At which pressure does BeSe (zinc blende) have a shear modulus of 59.02 GPa? A deviation of up to 0.50 GPa is accepted. The search uses PBEsol calculations run in Quantum ESPRESSO. No runs can be made at settings other than 0, 5, 10 and 20 GPa.

Run 1: 0 GPa. Result: 53.79 GPa. Run 1 used the outermost setting. The value was below the target. Settings past this end do not exist. The search therefore continues inward with 10 GPa. This run gives 60.18 GPa.

The results at 0 GPa and 10 GPa enclose the target. So 5 GPa, which lies between them, is tried next. It gives 57.44 GPa. The settings 5 GPa and 10 GPa are neighbours in the range. The target of 59.02 GPa lies between their results. Neither result is within the tolerance. The closer one is 10 GPa, with 60.18 GPa. A straight line between the two results reaches the target at about 7.9 GPa.